To find the biaxial strain in the (0001) plane at which C (P6_3/mmc) has a density of 3.427 g/cm³ (within 0.010 g/cm³), I did a series of PBE runs with VASP 6.6.1. We can run at -2, -1, 0, +1 and +2 %, but not at anything in between or beyond those.

I started at 0 %, which gave 3.492 g/cm³. So far the value had come out too high. As stretching a crystal usually lowers its density, the sensible next step was +1 %, and that run gave 3.424 g/cm³. That falls within the tolerance, so no further runs were needed.